The task is to find which of 10 crystals of space group Fm-3m has a net spin moment per atom of 0.599 μB, within 0.020 μB. We calculate the net spin moment per atom for one candidate at a time with PBEsol in SIESTA. We did not relax the structures with the same method. They had already been relaxed with PBE.

Here are the densities of states near the Fermi level of the candidates, all from earlier calculations.

```
candidate  DOS within 0.2 eV of the Fermi level (states/eV per atom)
K2NiAgF6                                                        0.19
Sr2FeOsO6                                                       0.64
Sr2MgReO6                                                       0.39
K2CoAgF6                                                        0.98
Ni3Pd                                                           1.78
K2MnAgF6                                                        0.22
Ni3Pt                                                           1.85
La2CoSnO6                                                       0.60
AlFe3                                                           0.91
Mn3Al                                                           1.45
```

Within crystals of space group Fm-3m, earlier results link the two properties. Crystals with a higher density of states near the Fermi level mostly have a larger net spin moment per atom, and we pick the next candidate with this in mind.

First we calculate K2MnAgF6 and get 0.400 μB. We are below the target. The next crystal, La2CoSnO6, has a higher density of states near the Fermi level (0.60 states/eV per atom) and gives 0.298 μB. The result for La2CoSnO6 breaks the rule of thumb, a reminder that the density of states near the Fermi level is not the only factor. The search continues. We are below the target. The next crystal, K2CoAgF6, has a higher density of states near the Fermi level (0.98 states/eV per atom) and gives 0.320 μB. Since the result is too low, the next candidate should have a higher density of states near the Fermi level. We take Mn3Al (1.45 states/eV per atom) and get 0.601 μB. Mn3Al gives 0.601 μB, close enough to 0.599 μB, so we stop here after four runs.